# Finding the thickness of a film with (10-10) faces at which ZnS (P6_3mc) reaches a target minimum direct gap

Calculations with PBE in Quantum ESPRESSO 7.5 are used to locate the thickness of a film with (10-10) faces at which ZnS (P6_3mc) has a minimum direct gap of 1.81 eV, within 0.01 eV. Calculations are available only at 6.7, 10, 13.3 and 16.7 Å.

Beginning at 6.7 Å, the calculation returns 2.13 eV. A value that is too high at the extreme setting of the range leaves only one direction open. The search continued with 13.3 Å and obtained 1.83 eV. The result approached the target but did not reach it. A further step to 16.7 Å gives 1.81 eV. The result is close enough to 1.81 eV to lie within the tolerance, so the search stops here.